Finding a crystal with a given mean nearest-neighbour distance among crystals of space group Cm that contain sulfur

Calculations with rev-vdW-DF2, run in VASP, are used here to find which of 11 crystals of space group Cm that contain sulfur has a mean nearest-neighbour distance of 2.440 Å, within a tolerance of 0.010 Å, testing one candidate at a time.

To guide the choice, the table below gives the mean atomic mass of each candidate, which is known in advance.

| candidate | mean atomic mass (u) |
|---|---|
| Al3AsSeS2 | 42.7 |
| Sn8Se3S5 | 84.2 |
| In5BiS9 | 71.4 |
| Ta2W2Te7S | 137.9 |
| ZrHf2Se5S | 97.2 |
| Ga3In5S8 | 65.0 |
| W4SeS7 | 86.6 |
| Mn2AsPS6 | 40.8 |
| Nb2PdSe3S3 | 69.5 |
| Mo4Te5Se2S | 101.0 |
| Sn2Te3S | 108.7 |

In earlier results for crystals of space group Cm that contain sulfur, the mean atomic mass and the mean nearest-neighbour distance have mostly risen together, so that a higher mean atomic mass meant a larger mean nearest-neighbour distance. The search follows this trend. The first candidate is Mn2AsPS6, whose mean nearest-neighbour distance comes out at 2.240 Å. Since the value falls short, the search moves to In5BiS9, whose mean atomic mass of 71.4 u is higher. It gives 2.580 Å. A straight line through the last two results puts the target at a mean atomic mass of about 58.8 u. Of the candidates left, Ga3In5S8 comes nearest (65.0 u), and it gives 2.427 Å. Following a straight line through the latest pair of results gives a mean atomic mass of about 65.5 u. At 69.5 u, Nb2PdSe3S3 is the closest candidate left, and it gives 2.454 Å. That is where the search ends without a match. Judging by the results so far and the rule that guided the search, the crystal we are after should have a mean atomic mass between 65.0 u and 69.5 u, yet none of the candidates not yet tried falls in that range. The closest result, 2.427 Å, came from Ga3In5S8.